### Selecting among crystals that contain phosphorus by band gap

The question to be answered is which of 11 crystals that contain phosphorus has a band gap of 1.37 eV, within 0.10 eV. The band gap is calculated for one candidate at a time with optB86b-vdW in VASP 6.6.1. The crystal structures had been relaxed with r2SCAN before these calculations were made.

The mean atomic mass of each candidate is already known and is listed below.

```
candidate           mean atomic mass (u)
Al2BAsP2 (I-4m2)                   33.61
AlIn2As2P (Imm2)                   72.91
BPO4 (I-4)                         17.63
Ga3AsP2 (P3m1)                     57.67
Ga3As2P (Cmc2_1)                   65.00
Cs2AuPCl6 (P4/mmm)                 70.65
NaMgPO3 (Cmcm)                     21.04
Na3PN2O6 (Imm2)                    18.66
Ta2Nb2AsP3 (Pmm2)                  89.44
TaNbP2 (R-3m)                      83.95
TaNb2PO10 (Pm)                     39.84
```

Among crystals that contain phosphorus, a higher mean atomic mass has mostly been found to go with a smaller band gap. The choice of candidates is guided accordingly.

The search is begun with TaNbP2, for which 0.00 eV is obtained. A value below the target calls for a crystal with a lower mean atomic mass. The choice falls on Ga3As2P (65.00 u), which yields 0.85 eV. From a linear estimate based on the last two results, the target should be met at a mean atomic mass near 53.41 u. The closest candidate left is Ga3AsP2, with 57.67 u, for which 1.15 eV is obtained. Since the result falls short of the target, the next candidate should have a lower mean atomic mass. TaNb2PO10 is chosen (39.84 u), and 1.44 eV is obtained. The search is concluded here, as this crystal gives the required value.